This section asks what biaxial strain in its plane brings the ionisation energy of NaNbCl6 (single layer) to 8.662 eV. A tolerance of 0.008 eV applies, and the calculations use HSE06@PBE in GPAW 26.7.0. The atomic positions and cell shapes had been optimised with PBEsol in advance. Calculations are available only at -3, -1.5, 0, +1.5 and +3 %.

The first setting tried is 0 %. It gives 8.636 eV.

This value is too low. One run does not show which way to move, so a second run is made at +1.5 %. It gives 8.665 eV.

This meets the target of 8.662 eV within the tolerance. Two runs were needed in total.